The question is at which strain along [100] under uniaxial stress the band gap of Ge8TeSe5S2 (Pm) reaches 0.623 eV, within 0.008 eV. We answer it with rev-vdW-DF2 calculations in CP2K. For this question, only the settings -2, -1, 0, +1 and +2 % are open to us in the runs.

Run 1 is made at +2 %. Result: 0.751 eV. Because the opening run was made at an extreme setting and already gave a value that is too high, the search can only move in one direction. We continue with 0 %, which yields 0.658 eV. From a linear estimate through the two most recent runs, the target should lie at about -0.8 %. The next run is at -1 %, the nearest available setting, and gives 0.622 eV. Since this value is within the tolerance, we stop here, after three runs.